Here's a search for the pressure at which BN (zinc blende) has a density of 3.649 g/cm³ (tolerance 0.020 g/cm³). All runs are PBEsol, done in VASP 6.6.1. The calculations can only be done at 0, 5, 10 and 20 GPa. Any answer has to come from that set.

At 0 GPa, the first calculation comes out at 3.510 g/cm³. The value so far is too low. Since pressure raises the density, the next setting to try is 10 GPa, which gave 3.598 g/cm³. From the last two runs, a linear estimate gives about 15.8 GPa. The next run is at 20 GPa, the closest setting available, and it gives 3.681 g/cm³. The target of 3.649 g/cm³ falls between the results for 10 GPa and 20 GPa, two neighbouring settings, yet neither one is close enough. 20 GPa comes nearest at 3.681 g/cm³. Interpolating linearly between them puts the target at roughly 16.1 GPa.